**Adjustment of biaxial strain in its plane to meet a mean nearest-neighbour distance specification for MoSe2 (single layer)**

Question: at which biaxial strain in its plane does the mean nearest-neighbour distance of MoSe2 (single layer) reach 2.520 Å, within 0.001 Å? Calculations with PBEsol in VASP are used to answer it. Only the following settings can be checked: -1, -0.5, 0, +0.5 and +1 %.

First, at 0 %: 2.517 Å.

So far the value is too low, and stretching a crystal usually moves its atoms apart. On that basis +0.5 % is next. Outcome: 2.520 Å. The result meets the target (2.520 Å) within tolerance. Search complete.